Among 13 crystals that contain ruthenium, we look for a density of states near the Fermi level of 0.953 states/eV per atom, with a tolerance of 0.030 states/eV per atom. The density of states near the Fermi level is calculated with PBE in GPAW, one crystal after another. All calculations start from structures relaxed with PBEsol.

The mean atomic mass is already known for every candidate and is listed below.

| candidate | structure | mean atomic mass (u) |
|---|---|---|
| RuW | R-3m | 142.45 |
| Ru2Si | P6_3/mmc | 76.74 |
| PdRuSi | P-62m | 78.52 |
| TiNbAl3RhRu4 | Amm2 | 72.89 |
| CoRuSi4 | R-3m | 45.39 |
| NiCuRu | I4mm | 74.44 |
| PtRu3 | Cu3Au type | 124.57 |
| Co2RuSi3 | P4/mmm | 50.53 |
| HfRuSn2O6 | Fm-3m | 61.30 |
| La2AlRuO6 | P4/mmm | 50.19 |
| Al2CoRu | P4/mmm | 53.49 |
| Al3NiRu3 | Cm | 63.26 |
| Co3RuSi3Ge | R3 | 54.34 |

Earlier results for crystals that contain ruthenium show that those with a higher mean atomic mass mostly have a higher density of states near the Fermi level. This guides the choice of candidates.

1. We start with TiNbAl3RhRu4, which gives 0.399 states/eV per atom.
2. We need a higher value, so we choose RuW with its higher mean atomic mass of 142.45 u. It gives 0.938 states/eV per atom.

The search ends here, since this crystal is the one sought.